Calculations with MACE-MPA-0, run in MACE 0.3.16, were used to find the strain along [010] under uniaxial stress that brings the volume per atom of Al8SbAs7 (Pm) to 24.340 Å³, allowing a deviation of 0.020 Å³. Calculations for this entry are available only at -2.4, -1.2, 0, +1.2 and +2.4 %.

A first calculation at −2.4 % returns 23.868 Å³. Given that stretching a crystal usually gives it more volume, a result that is too low calls for a move toward −1.2 %. The run there gives 23.991 Å³. Taking a straight line through the previous two runs, the target falls at about +2.2 %, and the closest setting that can be used, +2.4 %, produces 24.336 Å³. With this the result falls inside the tolerance, so no further runs are needed.